Films that contain nitrogen: search by minimum direct gap

The task is to find, among 10 films that contain nitrogen, one with a minimum direct gap within 0.040 eV of 1.207 eV. Each candidate requires a separate PBE calculation in Quantum ESPRESSO.

Known mean nearest-neighbour distance of the candidates (earlier calculations):

| candidate | crystal structure | film | mean nearest-neighbour distance (Å) |
|---|---|---|---|
| YSc2InN4(100) | I-4m2 | 11.7 Å | 2.24 |
| Sc3Al2N5(010) | Immm | 6.6 Å | 2.12 |
| CdSiSbN(11-20) | P3m1 | 5.9 Å | 2.03 |
| AlBN2(11-20) | P3m1 | 8.6 Å | 1.60 |
| ZnSiN2(11-20) | R3m | 7.7 Å | 1.77 |
| ScAlGaN3(11-20) | P3m1 | 4.6 Å | 1.98 |
| YSc2AlN4(11-20) | R3m | 6.4 Å | 2.02 |
| InAlN2(100) | Pna2_1 | 11.5 Å | 1.92 |
| Sc2GaN3(10-10) | P-3m1 | 10.9 Å | 2.06 |
| Sc2InN3(001) | Immm | 19.4 Å | 2.20 |

Earlier results for films that contain nitrogen show that those with a larger mean nearest-neighbour distance mostly have a smaller minimum direct gap. This guides the choice of the next candidate. Run 1: AlBN2(11-20), 2.691 eV. The result exceeds the target. The next candidate has a larger mean nearest-neighbour distance: CdSiSbN(11-20) (2.03 Å), giving 0.961 eV. From a straight line through the two latest results, the mean nearest-neighbour distance sought is about 1.97 Å, so ScAlGaN3(11-20), whose mean nearest-neighbour distance of 1.98 Å is nearest among those remaining, is calculated next. It gives 0.449 eV. The result for ScAlGaN3(11-20) moved away from the target, contrary to the rule of thumb, so the mean nearest-neighbour distance does not determine the outcome alone. The search continues. Since the value lies below the target, ZnSiN2(11-20) is chosen for its smaller mean nearest-neighbour distance of 1.77 Å. It yields 1.222 eV. This is the crystal sought. The search is complete after four runs.